Adjusting the share of As replaced by P to set the density of As (R-3m)

The search concerned As (R-3m): at which share of As replaced by P would its density be 6.1 g/cm³, within 0.1 g/cm³? It was carried out with LDA in GPAW. Only the settings 0, 25, 50, 75 and 100 % were open to calculation.

The search began at 75 %, where the value came out at 4.1 g/cm³.

The value was too low. Since one run alone did not indicate the direction, a second one followed at 50 %, giving 4.9 g/cm³.

The value had moved the right way but not far enough. The next run was made further along, at 25 %, and gave 5.5 g/cm³.

The last step had gone the right way but not far enough, so the next run went further, to 0 %, and gave 6.1 g/cm³.

This result met the target of 6.1 g/cm³ within the tolerance, which ended the search after four runs.